# Biaxial strain in the (001) plane required for a target in-plane stress in CoAuSe4 (P2_1/c)

The question is which biaxial strain in the (001) plane brings the in-plane stress of CoAuSe4 (P2_1/c) to 1.239 GPa, with a tolerance of 0.300 GPa. It is answered with PBE calculations in VASP. Only the following settings can be computed: -2, -1, +1 and +2 %.

A first run at -1 % yields -1.306 GPa. So far the result is too low. It is known that more stretching needs more tensile stress. This points to +2 % as the next setting, and it gives 2.362 GPa. A linear estimate based on the last two runs gives roughly +1.1 %. The next run uses +1 %, nearest to that, and yields 1.226 GPa. With this result the target of 1.239 GPa is met within the tolerance, after three runs in total.